The task is to find, among 17 crystals of four elements, a crystal whose minimum direct gap is 3.6 eV within 0.1 eV. Each candidate is calculated in turn with N12, using VASP. The following table lists the mean nearest-neighbour distance of the candidates, as found in earlier calculations.

```
candidate,structure,mean nearest-neighbour distance (Å)
TiCdCu2Te4,I-42m,2.6139
AlCd2AgSe4,I-42m,2.4836
ZrTiZn2O6,R3,1.9473
LiCu2SbS4,I-42m,2.3143
LiAlCd2Se4,I-42m,2.4693
Zn2Si2As3P,C2,2.3072
Zr2TiGeO8,I-4,1.8548
Zn2Sn2As3P,C2,2.4382
ZnCu2GeS4,I-42m,2.2568
Cu2ZnSnS4,I-42m,2.3099
NaIn3P2Te2,P-4m2,2.6686
KIn3P2Te2,P-4m2,2.7119
AlAgSiS4,I-4,2.1865
Zr2SiGeO8,I-4,1.7710
AlCd2AuSe4,I-42m,2.4824
AlGaInN3,P3m1,1.9369
CuBC4N4,P-43m,1.2664
```

Among crystals of four elements, a larger mean nearest-neighbour distance has mostly gone with a smaller minimum direct gap in earlier results, and this guides which candidate to try. Starting with ZrTiZn2O6, the calculation gives 3.3 eV. To bring the value up, we move to AlGaInN3, whose mean nearest-neighbour distance of 1.9369 Å is smaller. Its result is 1.0 eV. This result for AlGaInN3 runs against the rule of thumb, showing that other things besides the mean nearest-neighbour distance matter. The search continues. To bring the value up, we move to CuBC4N4, whose mean nearest-neighbour distance of 1.2664 Å is smaller. Its result is 3.6 eV. With this result we have found the crystal sought, and the search ends.